Candidates are calculated one after another until one has an elastic constant C44 of 56.30 GPa, within 4.00 GPa. The pool holds 11 crystals of space group P-3m1 that contain oxygen. The method is PBEsol in VASP.

The formation energy of every candidate is known from earlier calculations. It is listed below.

| candidate | formation energy (eV/atom) |
|---|---|
| ScAl2InO6 | -2.878 |
| Sc2GaInO6 | -2.558 |
| MgNi2O3 | -1.320 |
| Ca2ZnO3 | -2.473 |
| ScIn2Cu3O6 | -1.602 |
| ScInW2O8 | -2.300 |
| Mg3ZnGe2O8 | -2.161 |
| Mg4ZnCdO6 | -2.267 |
| ScGa2InO6 | -2.314 |
| Ce2SnO6 | -2.838 |
| CsAu3O2 | -0.391 |

This search draws on earlier results for crystals of space group P-3m1 that contain oxygen. In those, the elastic constant C44 was mostly lower when the formation energy was higher. The next candidate is chosen accordingly.

For ScIn2Cu3O6, the first candidate, the elastic constant C44 is 18.06 GPa. The target is higher. Hence ScInW2O8 is tried, whose formation energy is lower at -2.300 eV/atom. Its value is 12.74 GPa. The result for ScInW2O8 moved away from the target. This runs against the rule of thumb. So the formation energy is not all that counts. The search goes on. A result that is too low calls for a lower formation energy. The candidate Ce2SnO6 has -2.838 eV/atom. It yields 101.58 GPa. The linear estimate from the last two results is a formation energy of roughly -2.564 eV/atom. Sc2GaInO6, with -2.558 eV/atom, is the closest of those left, and its result is 63.40 GPa. If the last two results are joined by a straight line, the target corresponds to a formation energy of roughly -2.506 eV/atom. Among those not yet calculated, Ca2ZnO3 (-2.473 eV/atom) is nearest, and the result is 57.46 GPa. This result meets the target of 56.30 GPa. The search ends with this crystal.